We searched 13 crystals that contain nitrogen for one with a maximum zone-centre phonon frequency without LO shift of 720.9 cm⁻¹, within 20.0 cm⁻¹, calculating the maximum zone-centre phonon frequency without LO shift of each candidate in turn with PET-MAD-S 1.6 in UPET.

Before the search began, we collected the mean nearest-neighbour distance of each candidate from earlier calculations, as shown in the table.

```
candidate	mean nearest-neighbour distance (Å)
ZrPN3 (Amm2)	1.7356
TiNbN2 (P-3m1)	2.1524
Ca3MgC4N8 (R-3m)	1.5134
ZrHf3Nb2N6 (P3m1)	2.2281
TaRuN (P4/nmm)	2.1223
TiMoN2 (Pnnm)	2.1534
Mg2MoN2Cl (P-6m2)	2.1267
InBSbN (Pmm2)	1.9750
Hf3CuN4 (Pm-3m)	2.2332
YAl2GaN4 (P3m1)	1.9435
HfTiN2 (P4/mmm)	2.2038
SrRuN2 (P4/nmm)	2.0836
ZrSeSN2 (I-4m2)	2.1140
```

Among crystals that contain nitrogen, earlier results indicated that the maximum zone-centre phonon frequency without LO shift was mostly lower where the mean nearest-neighbour distance was larger. The search was guided by this. The search began with YAl2GaN4. Its maximum zone-centre phonon frequency without LO shift was calculated as 818.7 cm⁻¹. Since the value was too high, the next candidate had a larger mean nearest-neighbour distance. This was SrRuN2, with a mean nearest-neighbour distance of 2.0836 Å, and it gave 734.5 cm⁻¹. This was the crystal in question, found after two runs.